Which of the crystals of three elements has the wanted band gap

Goal: which of 11 crystals of three elements has a band gap of 0.892 eV, within 0.020 eV? Band gap calculated one candidate at a time, with G0W0@PBEsol in VASP 6.6.1. Structures were relaxed beforehand with a different method, rVV10.

Table of candidates with their known mean atomic mass:

| candidate | structure | mean atomic mass (u) |
|---|---|---|
| GePbSe2 | Pmc2_1 | 109.44 |
| GeSnSe2 | Pmn2_1 | 87.32 |
| Sn2SeS | Pmc2_1 | 87.11 |
| Ge2Sb2Te5 | P-3m1 | 114.09 |
| BiTeS2 | C2 | 100.17 |
| PTeS2 | P1 | 55.67 |
| Ge4Se3S | Pm | 69.94 |
| Ge2SeS | Pmc2_1 | 64.07 |
| GeSnC2 | P-6m2 | 53.84 |
| GeSnSe2 | Pmc2_1 | 87.32 |
| W2Te3Se | P3m1 | 138.24 |

We pick using a trend seen before in crystals of three elements. Those with a higher mean atomic mass mostly have a smaller band gap. The trend is not assumed beyond crystals of three elements.

First candidate: PTeS2. Band gap: 1.677 eV. Too high. Next comes Ge2Sb2Te5, whose mean atomic mass is higher at 114.09 u. Its result is 0.507 eV. Linear estimate for mean atomic mass: 94.87 u. BiTeS2 is closest among those left, with 100.17 u. Value 0.895 eV. This is the crystal we were looking for. The search ends.